Which of 14 crystals of three elements has a mean nearest-neighbour distance of 1.88 Å, within 0.05 Å? The mean nearest-neighbour distance is calculated for one candidate at a time with PBEsol in VASP 6.6.1. Below, the mean atomic mass is listed for each candidate. These values are already known.

| candidate | mean atomic mass (u) |
|---|---|
| Hg8Te7S (Pmmm) | 158.12 |
| ZnNi4O5 (C2/m) | 38.01 |
| LiAl2Ag2 (P4/nmm) | 55.33 |
| Mg3SbP (P3m1) | 45.13 |
| LiMoO2 (R-3m) | 33.72 |
| SnCO4 (C2) | 32.45 |
| CuSnO2 (P2_1/m) | 53.56 |
| ZrGaH3 (Cmcm) | 32.79 |
| SiGe2Sn (I2_12_12_1) | 73.01 |
| Cs2TeI6 (Fm-3m) | 128.31 |
| ZnAgH2 (P4/mmm) | 43.82 |
| TaNbGe (P3m1) | 115.50 |
| VGaO4 (C2/m) | 30.78 |
| GePb3Se4 (Pm-3m) | 126.26 |

The choice of candidate follows a pattern seen earlier for crystals of three elements. Where the mean atomic mass is higher, the mean nearest-neighbour distance is mostly larger as well.

The calculation for LiAl2Ag2, the first candidate, gives 2.65 Å.

The last value is too high. A lower mean atomic mass points to VGaO4, at 30.78 u, which gives 1.78 Å.

A straight line through the last two results puts the target at a mean atomic mass of about 33.60 u. Of the remaining candidates, LiMoO2 comes nearest, with 33.72 u, and it gives 2.06 Å.

Since the value exceeds the target, SnCO4 follows, with a lower mean atomic mass of 32.45 u. It yields 1.64 Å.

This is too low, so a crystal with a higher mean atomic mass is next: ZrGaH3, with 32.79 u. It gives 1.88 Å.

The search stops here, since this crystal meets the requirement. It took five runs.